**Adjustment of the lattice parameter a of LiCl (wurtzite) by variation of the pressure**

The lattice parameter a of LiCl (wurtzite) is to be brought to 3.720 Å, within 0.008 Å, by choice of the pressure. Runs at several settings are calculated with PET-MAD-S 1.6 in UPET. Runs can be performed at the following settings only: 0, 1, 2, 3 and 4 GPa.

First, 0 GPa is tried. This gives 3.882 Å. It is known that pressure usually shortens the lattice parameters. With the current value too high, the search was therefore moved to 1 GPa, which gave 3.834 Å. The linear estimate from the last two runs is about 3.4 GPa. At 3 GPa, the closest setting available, 3.755 Å is obtained. About 3.9 GPa is obtained as a linear estimate from the last two runs. 4 GPa is the nearest setting available, and 3.722 Å is found there. With this, the target of 3.720 Å is met within the tolerance, and the search is ended.

For reference, all runs are collected below in the order in which they were made.

\begin{tabular}{lr}
\hline
pressure (GPa) & a (Å) \\
\hline
0 & 3.882 \\
1 & 3.834 \\
3 & 3.755 \\
4 & 3.722 \\
\hline
\end{tabular}